The aim is to find the biaxial strain in the (11-20) plane at which Al2In3P5 (R3m) attains a band gap of 0.829 eV, to within 0.020 eV. Calculations with LDA in SIESTA provide the answer. The structures we use had previously been relaxed with a different method, r2SCAN. Only the settings -3, -2, -1 and 0 % enter the calculations, so the answer must come from among them.

At 0 %, the first calculation yields 1.140 eV. With the first run at the edge of the range and its value too high, every remaining candidate lies on one side. The search turns to −2 % and obtains 0.830 eV. The value now falls within the tolerance, which ends the search after two runs.